# Finding the pressure that gives HfTiS2O2 (Cmmm) the lattice parameter b we want

Our goal here is a lattice parameter b of 8.600 Å for HfTiS2O2 (Cmmm), within 0.020 Å. We vary the pressure and calculate each setting with MACE-MPA-0 in MACE. We can only run calculations at 0, 4, 8, 12 and 16 GPa, so those are the settings we have to work with.

The first run, at 16 GPa, gives 8.435 Å.

Right now we are too low. Here the physics helps: pressure usually shortens the lattice parameters. That points us to 12 GPa, which gives 8.509 Å.

We take a linear estimate through the last two runs: about 7.1 GPa. The nearest available setting, 8 GPa, gives 8.594 Å.

Close enough: the result sits within the tolerance, so the search ends here.